**Crystals of two elements: selection by maximum zone-centre phonon frequency without LO shift**

Calculations with PW91 in GPAW 26.7.0, made for one candidate at a time, are used to identify which of 9 crystals of two elements has a maximum zone-centre phonon frequency without LO shift of 350 cm⁻¹, within 10 cm⁻¹. Each candidate's bulk modulus, from earlier calculations, appears in the table below.

| candidate | structure | bulk modulus (GPa) |
|---|---|---|
| CdO | zinc blende | 95.5 |
| InN | wurtzite | 125.4 |
| GaSb | zinc blende | 46.0 |
| GaP | zinc blende | 79.3 |
| ZnO | zinc blende | 132.4 |
| CdTe | wurtzite | 36.2 |
| NiSi2 | fluorite | 142.5 |
| BN | wurtzite | 375.1 |
| CdSe | wurtzite | 45.9 |

Previous results show a trend within crystals of two elements: a higher bulk modulus mostly goes with a higher maximum zone-centre phonon frequency without LO shift. The search uses this to choose.

As a starting point, ZnO is calculated, giving a maximum zone-centre phonon frequency without LO shift of 365 cm⁻¹.

A lower bulk modulus is needed after this high result, and InN, at 125.4 GPa, is calculated next, giving 541 cm⁻¹.

Against expectation from the bulk modulus, the value for InN lies further from the target. Other factors evidently play a part, and the search continues. Since the result exceeds the target, the next candidate is GaSb, with a lower bulk modulus of 46.0 GPa. Its result is 212 cm⁻¹.

A straight line through the last two results places the target at a bulk modulus of about 79.3 GPa. Of the remaining candidates, GaP comes closest (79.3 GPa), and it gives 353 cm⁻¹.

The result matches the target of 350 cm⁻¹ within the tolerance, so this is the crystal that was looked for.